How a crystal with a target effective electron mass is picked out from crystals of three elements

Among 10 crystals of three elements, the one with an effective electron mass of 0.875 mₑ is to be found, to within 0.020 mₑ. The candidates are calculated one at a time in the unnamed code with HSE06.

Earlier calculations have provided the minimum direct gap of all candidates. They are collected in the following table.

| candidate | minimum direct gap (eV) |
|---|---|
| BaTiO3 (Amm2) | 4.38 |
| LaTaO4 (Pbca) | 4.14 |
| LuGaO3 (R-3c) | 5.60 |
| AlGaS5 (I-4) | 2.98 |
| GaCuO2 (R-3m) | 3.80 |
| CuBiO2 (R-3m) | 2.99 |
| ScGaO3 (Pmn2_1) | 4.78 |
| Hg3PbTe4 (P-43m) | 1.14 |
| AgGaS2 (P3m1) | 2.12 |
| CaCu2Se2 (P-3m1) | 1.83 |

From earlier results it is known that, for crystals of three elements, the effective electron mass is mostly larger when the minimum direct gap is larger. This rule, which is limited to crystals of three elements, is followed here.

To begin with, the effective electron mass of AlGaS5 is calculated. It is 0.595 mₑ. A larger minimum direct gap should bring the value up, so ScGaO3 is chosen, with 4.78 eV. Its result is 0.873 mₑ. Since the result is close enough to the target, 0.875 mₑ, this crystal is taken as the answer.